## Setting the volume per atom of SrCuO2 (P4/mmm) by strain along [001] under uniaxial stress

Calculations with rMS-RPBEl in VASP are used to locate the strain along [001] under uniaxial stress at which the volume per atom of SrCuO2 (P4/mmm) equals 13.919 Å³ to within 0.020 Å³. Runs are available only at -1.5, -0.75, 0, +0.75 and +1.5 %.

We begin at 0 % and obtain 13.746 Å³.

The last result is too low. Given that stretching a crystal usually gives it more volume, the search continues with +0.75 %. The result there is 13.826 Å³.

The last two results, joined by a straight line, point to about +1.62 %. We run the nearest available setting, +1.5 %, and obtain 13.906 Å³.

The search is complete after three runs, since this value is within the tolerance.